## Searching among crystals of four elements for a wanted effective electron mass

We search 11 crystals of four elements for an effective electron mass of 0.63 mₑ, within 0.04 mₑ, running PBEsol in GPAW for one candidate at a time. The geometries were taken from an earlier relaxation with PBE.

The table below lists the minimum direct gap for each candidate, taken from earlier calculations.

```
candidate     structure  minimum direct gap (eV)
Ba2NaLiBi2        P-62m                      0.4
Al3BiAs2O12          C2                      1.8
Zr3Sn2Pb5O15        R3m                      2.4
Ru2Sb2TeS          P2_1                      0.8
K2Na3Ag3Se4          Cm                      0.9
Sb2AsPO8             C2                      3.5
Li4Y3GaSe8          R3m                      0.6
Y3Sc2GaN6          P3m1                      1.0
ZnCdSn2O6            R3                      1.1
La2ScAlO6         P-6m2                      3.3
ZnAg2SiSe4          I-4                      0.7
```

Earlier results for crystals of four elements show that those with a larger minimum direct gap mostly have a larger effective electron mass. We use this to guide the choice.

For Sb2AsPO8, the first crystal calculated, the effective electron mass is 0.98 mₑ. That result is too high, so a crystal with a smaller minimum direct gap comes next: Zr3Sn2Pb5O15, whose minimum direct gap is 2.4 eV. It gives 0.63 mₑ. The value is within the tolerance, so the search ends with this crystal after two runs.